The question is at what strain along [001] under uniaxial stress the minimum direct gap of Si3Ge3N8 (Pm) equals 3.03 eV, give or take 0.01 eV. Each run is a PBE calculation in GPAW. Only a fixed set of settings can be run here: -1, 0, +1 and +2 %.

At 0 %, the result is 3.21 eV. That is too high. One run alone does not tell which way to go, so the next is at +2 %. It gives 3.03 eV. That is within the tolerance, so the search stops here.